At which biaxial strain in the (001) plane does the minimum direct gap of AlGa2N3 (Cc) come to 2.30 eV, within 0.01 eV? This was determined from PBE calculations in ABINIT. Within this study, runs can be made at -3, -2, -1 and 0 % and at no other setting.

Starting from -2 %, we obtain 2.43 eV.
The value exceeds the target, and with a single run the direction is unknown. At -1 %, a second calculation gives 2.38 eV.
A straight line through the last two runs reaches the target at about +0.6 %. The nearest available setting, 0 %, gives 2.30 eV.
No further settings were tried, as this value falls within the tolerance. The search thus required three runs.